### Selecting a crystal from the crystals that contain sulfur by its band gap

To find a crystal among 14 crystals that contain sulfur with a band gap of 3.83 eV (within 0.08 eV), candidates were calculated one after another at the PBE0@PBE level using GPAW. The crystal structures used in these calculations had previously been relaxed at the PBEsol level. Each candidate's mean atomic mass, known in advance, is listed below.

```
candidate   structure  mean atomic mass (u)
CdSO4          Pmn2_1                    35
MgZn2CdS4          Pm                    49
LiGaS2            R3m                    35
Cd3Te2S         I-4m2                   104
Nb2ZnCdS7          C2                    53
CdZnS2             Cm                    60
ZnS              P3m1                    49
Au3AsS3           R3c                   109
Zn4TeS3          P3m1                    61
K2SI3Br3          R3m                    81
Rb4SnS4         P-43m                    65
Rb2SI3Br3         R3m                    91
La8Se3S3N4         Pm                    83
LiIn2AgS4         I-4                    59
```

For crystals that contain sulfur, earlier results indicate that the band gap is mostly smaller where the mean atomic mass is higher. We use this to guide the choice.

We began with Nb2ZnCdS7, whose band gap comes out as 2.28 eV. Being too low, this led us to a candidate with a lower mean atomic mass, namely CdSO4 (35 u), for which the calculation gives 6.00 eV. With the result above the target, we turned to MgZn2CdS4, whose mean atomic mass of 49 u is higher, and found 3.87 eV. The search therefore ends with this crystal, which is the one that was sought.